## Screening crystals that contain caesium by maximum zone-centre phonon frequency without LO shift

Which of 14 crystals that contain caesium reaches a maximum zone-centre phonon frequency without LO shift of 653.79 cm⁻¹, within 30.00 cm⁻¹? We answer this with r2SCAN in the unnamed code, calculating one candidate at a time.

Each candidate already has a mean nearest-neighbour distance from earlier calculations. The table collects these values.

\begin{tabular}{lr}
\hline
candidate & mean nearest-neighbour distance (Å) \\
\hline
Cs2YAgF6 (Fm-3m) & 2.413 \\
CsSrBr3 (Pnma) & 3.152 \\
ThCs2F6 (P-62m) & 2.490 \\
CsLiMoO4 (F-43m) & 2.028 \\
Cs2BrF (R-3m) & 3.210 \\
CsNaTe (P4/nmm) & 3.237 \\
CsBa2AsBr2 (P-6m2) & 3.421 \\
Cs2TaNbO6 (P4/mmm) & 2.226 \\
Cs4HfGeCl12 (R-3m) & 2.672 \\
CsCN (Amm2) & 1.869 \\
Cs2Pb2O3 (R-3m) & 2.472 \\
Cs2GeF6 (Fm-3m) & 2.118 \\
Cs4CdAsP (R3m) & 3.132 \\
Cs2ScAgCl6 (Fm-3m) & 2.762 \\
\hline
\end{tabular}

Among crystals that contain caesium, a larger mean nearest-neighbour distance mostly goes with a lower maximum zone-centre phonon frequency without LO shift, according to earlier results. The search uses this to pick candidates.

The search begins with CsCN, which gives 2132.00 cm⁻¹.

Too high, so we choose CsBa2AsBr2, whose mean nearest-neighbour distance is larger at 3.421 Å. Its result is 159.43 cm⁻¹.

The last two results, joined by a straight line, point to a mean nearest-neighbour distance of about 3.032 Å. Of the candidates left, Cs4CdAsP lies closest with 3.132 Å. It gives 328.98 cm⁻¹.

A linear estimate through the last two results gives a mean nearest-neighbour distance of about 2.578 Å for the target. ThCs2F6, at 2.490 Å, comes closest among those left and yields 440.73 cm⁻¹.

To raise the value, the next candidate is Cs2YAgF6, with a smaller mean nearest-neighbour distance of 2.413 Å. It gives 494.95 cm⁻¹.

Too low, so we choose Cs2TaNbO6, whose mean nearest-neighbour distance is smaller at 2.226 Å. Its result is 659.86 cm⁻¹.

This crystal reaches the target of 653.79 cm⁻¹ within the tolerance, and the search stops.